We searched 14 crystals of four elements for a maximum zone-centre phonon frequency without LO shift of 557.16 cm⁻¹ within 20.00 cm⁻¹, calculating one candidate at a time with r2SCAN in the unnamed code. Below are the volumes per atom of the candidates, as found in earlier calculations.

```
candidate   structure  volume per atom (Å³)
CaLa2SiO6         R-3                  12.4
B5SbAs3P          R3m                  14.1
In6Sb2AsP3       P3m1                  29.2
AlGaInAs3        Imm2                  24.6
AlCuSnAs2        Pmmm                  22.5
GePb3TeSe3         Cm                  30.4
KTi2PC           P4mm                  22.1
NaTi2BiO6        P4mm                  12.6
Rb4CdAsP          R3m                  41.9
ZrTiPb2O6        Amm2                  13.7
AlGaPN            R3m                  15.3
CuIrWMo          Pmm2                  14.3
ZnCu2SiS4      Pmn2_1                  17.9
Sr2ZrHfO6       Fm-3m                  14.1
```

Among crystals of four elements, a larger volume per atom has mostly gone with a lower maximum zone-centre phonon frequency without LO shift in earlier results. The choice follows this. The first candidate is AlCuSnAs2, with a maximum zone-centre phonon frequency without LO shift of 312.38 cm⁻¹. Too low. Next is ZrTiPb2O6, with the smaller volume per atom of 13.7 Å³, giving 802.32 cm⁻¹. By a straight line through the last two results, the target lies at a volume per atom of about 18.1 Å³. The closest remaining crystal, ZnCu2SiS4 (17.9 Å³), gives 516.09 cm⁻¹. The last two results, joined by a straight line, suggest a volume per atom of roughly 17.3 Å³. The remaining candidate nearest to it, AlGaPN at 15.3 Å³, yields 559.64 cm⁻¹. That matches 557.16 cm⁻¹ within tolerance, and this crystal is the one looked for, found after four runs.